The aim was a volume per atom of 10.241 Å³ for ZrNb2V3N6 (P3m1), within 0.009 Å³, by varying the strain along [0001] under uniaxial stress. Calculations used RPBE in VASP 6.6.1. Only -1, 0, +1 and +2 % are available as settings for the runs.

The first run, at 0 %, gives 10.181 Å³.

It is known that stretching a crystal usually gives it more volume. The result so far was too low, so the next setting was +2 %. This gave 10.301 Å³.

A straight line through the last two runs reaches the target at about +1.0 %. The nearest available setting is +1 %, which gives 10.241 Å³.

The target was 10.241 Å³, and this result is within the tolerance. The search ended after three runs.

The table summarizes the runs described above in chronological order.

| strain (%) | volume per atom (Å³) |
|---|---|
| 0 | 10.181 |
| 2 | 10.301 |
| 1 | 10.241 |